I want to find which of the 11 films with (11-20) faces that contain tin reaches an electron affinity of 3.2 eV, within 0.1 eV. To answer this I calculate one candidate at a time with r2SCAN in VASP 6.6.1. I did not relax the structures in this step. They had been relaxed with PBEsol beforehand.

The candidates and their band gaps, taken from earlier calculations, are listed below.

| candidate | crystal structure | film | band gap (eV) |
|---|---|---|---|
| SnC(11-20) | wurtzite | 10.7 Å, H-capped | 2.2 |
| SnPbTeS(11-20) | R3m | 8.6 Å | 1.1 |
| GeSn(11-20) | R-3m | 6.5 Å, H-capped | 1.1 |
| GeSn2Te2S(11-20) | P3m1 | 4.2 Å | 1.2 |
| Sn2PbSe3(11-20) | P-3m1 | 4.2 Å | 1.5 |
| SnPbTeSe(11-20) | R3m | 4.4 Å | 1.3 |
| NaSnN(11-20) | P6_3mc | 8.3 Å | 0.7 |
| Si2GeSn(11-20) | R3m | 6.1 Å, H-capped | 1.7 |
| SnGeSiC(11-20) | P3m1 | 7.4 Å | 0.5 |
| SnPbSe2(11-20) | R-3m | 8.5 Å | 1.0 |
| Sn2SeS(11-20) | R-3m | 4.1 Å | 1.5 |

Earlier results for films with (11-20) faces that contain tin show that those with a larger band gap mostly have a smaller electron affinity. This relation guides the choice among the candidates. First run: Sn2PbSe3(11-20), giving 3.4 eV. Since the result is above the target, I picked a crystal with a larger band gap: Si2GeSn(11-20), at 1.7 eV. It gives 3.2 eV. This crystal meets the criterion, so I stopped after two runs.